**Screening films with (100) faces that contain ruthenium for a chosen surface energy**

Out of 11 films with (100) faces that contain ruthenium, we want the one with a surface energy of 2.00 J/m², within 0.04 J/m². Candidates are calculated in turn with SevenNet-l3i5, using SevenNet.

Earlier calculations give the mean nearest-neighbour distance of each candidate. The table below lists them.

```
candidate       crystal structure    film  mean nearest-neighbour distance (Å)
RuO2(100)                  rutile   8.9 Å                                 1.93
Ni3Ru(100)                   Pmmn   8.2 Å                                 2.50
Ru2SiGe(100)                 P2_1  14.4 Å                                 2.44
RuWO4(100)                   Cmmm  10.2 Å                                 1.96
Al3NiRu(100)                 I4mm  10.7 Å                                 2.47
Al4CuRu(100)               P2_1/m   8.2 Å                                 2.49
NbRuO4(100)                  Cmmm   9.7 Å                                 1.97
GdPdRuSi2(100)              I-4m2   4.1 Å                                 2.46
YRu2Si2(100)               I4/mmm   4.1 Å                                 2.45
Al2Ru(100)                   Fddd   3.5 Å                                 2.39
Sr2HfRuO6(100)               I4/m  11.4 Å                                 2.09
```

The choice follows a trend seen for films with (100) faces that contain ruthenium. Earlier results show that a larger mean nearest-neighbour distance mostly comes with a higher surface energy. First up is RuWO4(100), which gives 1.25 J/m². Below the target, so a larger mean nearest-neighbour distance is next: Al2Ru(100) with 2.39 Å. Result: 2.02 J/m². So this crystal is the one we were looking for.